## Crystals that contain copper: selection by density

Calculations with PET-MAD-S 1.6 in UPET are made for one candidate after another, to find which of 9 crystals that contain copper has a density of 4.3 g/cm³ within 0.2 g/cm³. For all candidates the mean atomic mass is known in advance, as listed here.

```
candidate       structure  mean atomic mass (u)
Cu4SiSn3P8             C2                 55.39
CoCuSi4              R-3m                 39.14
InCuTe2              R-3m                108.39
CuAgCl2              R-3m                 60.58
CuCl          zinc blende                 49.50
In12CuAg2Au          Pmm2                115.88
Cu2HgSiTe3Se           P1                102.19
In2CuAg5               Pm                104.07
Cu2Ir           CdI2 type                106.44
```

Previous calculations on crystals that contain copper show a tendency for the density to be higher when the mean atomic mass is higher, and this informs the selection.

The calculation for Cu4SiSn3P8, the first candidate, gives a density of 4.6 g/cm³.

This is too high, so a crystal with a lower mean atomic mass is taken next: CuCl, whose mean atomic mass is 49.50 u. It gives 4.3 g/cm³.

This crystal is the one sought, and the search ends here.